**Selecting from crystals that contain tellurium by Young's modulus**

This search goes through 16 crystals that contain tellurium to find one with a Young's modulus of 173 GPa within 5 GPa. The calculations use MACE-MPA-0 in MACE 0.3.16, one crystal at a time.

Previous calculations have established the volume per atom of each candidate. These values are collected here.

| candidate | structure | volume per atom (Å³) |
|---|---|---|
| Mg4TeSe2S | I-42m | 27.71 |
| In2Pt8Te | P4/mmm | 17.51 |
| Al3CuP2Te2 | P-4m2 | 24.18 |
| Al3GaGeSb2Te | Cm | 28.59 |
| Cd4HgTe5 | Imm2 | 36.86 |
| Ba2MgTeO6 | Fm-3m | 14.04 |
| Zn5TeSeS3 | R3m | 22.66 |
| Cd3PbTe4 | Pm-3m | 30.63 |
| EuTe | rock salt | 34.74 |
| Zn6TeSe2S3 | P3m1 | 22.82 |
| Cd2Pb3Te4Se | R-3m | 31.57 |
| Mg6TeS5 | P3m1 | 24.94 |
| W2MoTeO12 | P1 | 14.08 |
| Zn4TeSe2O | P-42m | 21.26 |
| Zn3PbTe4 | Pm-3m | 27.44 |
| Cd5HgTe6 | P3m1 | 36.88 |

Since earlier results for crystals that contain tellurium show that a larger volume per atom mostly goes with a lower Young's modulus, the volume per atom serves as a guide in this search.

We start with Mg4TeSe2S, which gives 46 GPa.

To bring the value up, we go to a smaller volume per atom. The candidate W2MoTeO12, at 14.08 Å³, gives 174 GPa.

The search is complete after two runs, with this crystal as the result.